To find the strain along [001] under uniaxial stress at which the uniaxial stress of MnAu4O4 (I-42m) comes to -0.3 GPa (within 0.1 GPa), I did a series of MACE-MPA-0 calculations with MACE. For the setting itself, the options are limited to -1.5, -0.75, +0.75 and +1.5 %.

At +0.75 %, the first result was 0.3 GPa. With the current value too high, and given that more stretching needs more tensile stress, the sensible next step was -1.5 %. It produced -0.6 GPa. Drawing a straight line through the last two results puts the target near -0.75 %, so I went to the closest setting, -0.75 %, and got -0.3 GPa. That was close enough, so the search ended after three runs.